The task is to find the pressure that brings the lattice parameter a of Au4NCl (I-4m2) to 6.81 Å within 0.01 Å. I use PBEsol in VASP for each run. Only the following settings can be computed: 0, 4, 8 and 16 GPa.

At 0 GPa I obtain 7.00 Å. So far the value is too high. From physics, pressure usually shortens the lattice parameters. I therefore continue with 4 GPa, and the result is 6.93 Å. The straight line through the last two runs crosses the target at about 10.9 GPa. I therefore calculate at 8 GPa, the nearest setting, which yields 6.88 Å. A straight line through the last two runs reaches the target at about 13.6 GPa. The nearest available setting is 16 GPa, which gives 6.81 Å. The result lies within the tolerance, and I end the search.

I collect all of these runs in the following table, in the order in which I made them.

| pressure (GPa) | a (Å) |
|---|---|
| 0 | 7.00 |
| 4 | 6.93 |
| 8 | 6.88 |
| 16 | 6.81 |